This section determines the strain along [0001] under uniaxial stress required for BaSi2 (CdI2 type) to reach a volume per atom of 24.599 Å³ within 0.030 Å³. All runs were performed in SIESTA at the PBEsol level. Of all conceivable settings, runs are possible only at -2.4, -1.2, 0, +1.2 and +2.4 %.

An initial calculation at 0 % resulted in 24.758 Å³. Because stretching a crystal usually gives it more volume, a result that is too high indicates on which side the next setting lies. -1.2 % was therefore run, giving 24.592 Å³. The target of 24.599 Å³ is thereby met within the tolerance, and the search was stopped.